I am looking for a crystal among 12 crystals of space group P2/m whose transverse speed of sound is 2.65 km/s, give or take 0.05 km/s. Each candidate is calculated separately with SevenNet-l3i5 in SevenNet.

The table below lists the mean nearest-neighbour distance of each candidate from earlier calculations.

```json
[
  {"candidate": "Mn3FeSb4", "mean nearest-neighbour distance (Å)": 2.6658},
  {"candidate": "Sn6Se5S", "mean nearest-neighbour distance (Å)": 2.9907},
  {"candidate": "YScGaInN4", "mean nearest-neighbour distance (Å)": 2.2967},
  {"candidate": "FeCo2Ni", "mean nearest-neighbour distance (Å)": 2.4985},
  {"candidate": "CoNi2Pt", "mean nearest-neighbour distance (Å)": 2.5544},
  {"candidate": "FeCo2Pt", "mean nearest-neighbour distance (Å)": 2.5887},
  {"candidate": "HfTiTa2N4", "mean nearest-neighbour distance (Å)": 2.1849},
  {"candidate": "FeCo2Pd", "mean nearest-neighbour distance (Å)": 2.5911},
  {"candidate": "Al7Co5Pt2", "mean nearest-neighbour distance (Å)": 2.4633},
  {"candidate": "AlGaSnO5", "mean nearest-neighbour distance (Å)": 1.9130},
  {"candidate": "ZrCrAgTe4", "mean nearest-neighbour distance (Å)": 2.8279},
  {"candidate": "NbVW2", "mean nearest-neighbour distance (Å)": 2.7215}
]
```

Earlier results for crystals of space group P2/m show that those with a larger mean nearest-neighbour distance mostly have a lower transverse speed of sound. This relation guides the choice among the candidates.

1. The first calculation, for Al7Co5Pt2, gives a transverse speed of sound of 2.57 km/s.
2. The value lies below the target, which points to a smaller mean nearest-neighbour distance. The next candidate is HfTiTa2N4, with 2.1849 Å, and it yields 2.65 km/s.

The result meets the target value 2.65 km/s, so this is the crystal I was looking for.